At which pressure does the mean nearest-neighbour distance of NbAlRu2 (Heusler) reach 2.6572 Å, within 0.0010 Å? Calculations with r2SCAN in VASP are used to answer this question. Within this study, a crystal can be computed at 0, 1.5, 3 and 4.5 GPa only.

An initial run is made at 1.5 GPa, and it gives 2.6601 Å. It is well established that pressure usually brings the atoms closer together. As the current result was too high, the setting 4.5 GPa was the sensible next choice, and it returned 2.6500 Å. A straight line through the last two runs reaches the target at about 2.4 GPa. The nearest available setting is 3 GPa, which gives 2.6550 Å. Between the neighbouring settings 1.5 GPa and 3 GPa, the results straddle 2.6572 Å, and neither is close enough to count as a success. Of the two, 3 GPa comes nearer, giving 2.6550 Å. A linear estimate places the target at roughly 2.4 GPa.